The question here is which of 13 crystals of three elements has a mean nearest-neighbour distance of 2.368 Å, within 0.030 Å. The mean nearest-neighbour distance is calculated with PBEsol in VASP 6.6.1, one candidate at a time.

Here are the candidates with their mean atomic masses, which are known in advance:

| candidate | mean atomic mass (u) |
|---|---|
| TiW3N2 (Imm2) | 105 |
| TiAlO3 (R32) | 25 |
| Ga5In3As8 (Pm) | 81 |
| Cu3AsSe4 (Amm2) | 73 |
| GeSnO4 (R-3m) | 43 |
| VPt2Si3 (Pmc2_1) | 88 |
| RuWO4 (Cmmm) | 58 |
| YGa5Co (P4/mmm) | 71 |
| Sc2GaN3 (P-6m2) | 34 |
| BaSnS3 (P3m1) | 70 |
| Li3TaO4 (I-43m) | 33 |
| Ta3W2N5 (Amm2) | 98 |
| Zn2SeS (R3m) | 60 |

What helps here is that, for crystals of three elements, earlier results show a higher mean atomic mass mostly going with a larger mean nearest-neighbour distance. I picked candidates on that basis. I started with Li3TaO4, which gave 1.971 Å. Too low, so the search moved to a higher mean atomic mass. The next candidate, BaSnS3 with 70 u, gave 2.704 Å. A straight line through the last two results puts the target at a mean atomic mass of about 53 u. Of the candidates left, RuWO4 comes nearest, at 58 u, and it gave 1.959 Å. A linear estimate from the last two results points to a mean atomic mass of about 65 u. I took Zn2SeS, the nearest of those left with 60 u, and got 2.350 Å. That matches the target of 2.368 Å within the tolerance, so this is the crystal I was looking for. It took four runs to find it.